Of 14 crystals that contain gallium, which reaches a mean nearest-neighbour distance of 1.91 Å (tolerance 0.03 Å)? Each candidate is calculated in turn with SevenNet-0 in SevenNet.

The table gives the known mean atomic mass of each candidate.

<table>
<tr><th>candidate</th><th>mean atomic mass (u)</th></tr>
<tr><td>Ga3In3SbAs5 (Pm)</td><td>87.50</td></tr>
<tr><td>Al2GaBAs4 (P3m1)</td><td>54.27</td></tr>
<tr><td>Y3Sc2GaN6 (Cm)</td><td>42.53</td></tr>
<tr><td>GaCu3 (Cu3Au type)</td><td>65.09</td></tr>
<tr><td>CrGaF5 (Immm)</td><td>30.96</td></tr>
<tr><td>GdY3Ga4O12 (Pm)</td><td>44.74</td></tr>
<tr><td>Ga2InN3 (Cmc2_1)</td><td>49.38</td></tr>
<tr><td>GaF3 (R-3c)</td><td>31.68</td></tr>
<tr><td>AlGaIn6N8 (Cm)</td><td>56.11</td></tr>
<tr><td>Lu2Ga2SbAsP2 (Pmm2)</td><td>93.50</td></tr>
<tr><td>Ga2In3P5 (I-4m2)</td><td>63.88</td></tr>
<tr><td>Ga2InN3 (P3m1)</td><td>49.38</td></tr>
<tr><td>AlGaIn2As2P2 (Pmm2)</td><td>67.27</td></tr>
<tr><td>Ga5AsP4 (I-4m2)</td><td>54.74</td></tr>
</table>

For crystals that contain gallium, mean atomic mass and mean nearest-neighbour distance have mostly risen together in earlier results: a higher mean atomic mass, a larger mean nearest-neighbour distance. Candidates are picked accordingly.

1. The first candidate, Lu2Ga2SbAsP2, gives 2.53 Å.
2. Since the value is above the target, Ga2InN3 (Cmc2_1) follows, with its lower mean atomic mass of 49.38 u. It gives 2.00 Å.
3. Straight-line estimate: mean atomic mass 41.89 u. Next: Y3Sc2GaN6, at 42.53 u. Result 2.25 Å.
4. The value for Y3Sc2GaN6 went the wrong way. The mean atomic mass is evidently not the only factor. Since the value is above the target, CrGaF5 follows, with its lower mean atomic mass of 30.96 u. It gives 1.92 Å.

This crystal is the one sought. Search complete.